# Finding the biaxial strain in the (11-20) plane that gives BaSr2Ti3O9 (P-3m1) a chosen density

The question here is at which biaxial strain in the (11-20) plane the density of BaSr2Ti3O9 (P-3m1) reaches 5.31 g/cm³, to within 0.01 g/cm³. We answer it with rigid-ion Morse calculations in LAMMPS 22 Jul 2025. Only a fixed set of settings is available for the runs, namely -1, 0, +1 and +2 %.

A first run at 0 % returns 5.39 g/cm³. The result so far is too high. Since stretching a crystal usually lowers its density, the next setting should lie on the side that corrects this, so we ran +2 %, which gave 5.24 g/cm³.

A straight line through the last two runs reaches the target at about +1.1 %. The nearest available setting is +1 %, which gives 5.31 g/cm³. This meets the target within the tolerance, and the search stops here. All together, three runs were made.